Which pressure brings the lattice parameter c of Sr2ZrNbO6 (P4/mmm) to 8.136 Å, within 0.008 Å? Calculations with PET-MAD-S 1.6 in UPET 0.3.1 can answer this. It should be said that the calculations are restricted to 0, 3, 6 and 12 GPa.

At 12 GPa, the calculation gives 8.020 Å. Because pressure usually shortens the lattice parameters, and the current value is too low, the appropriate next step is 6 GPa. The run there gives 8.097 Å. Linearly, the target would be reached at about 3.0 GPa. The nearest setting available is 3 GPa, and it yields 8.140 Å. The result is within the tolerance, which ends the search after three runs.

Below is a summary of every run mentioned above, listed in the order in which it was made.

```
pressure (GPa)  c (Å)
12              8.020
6               8.097
3               8.140
```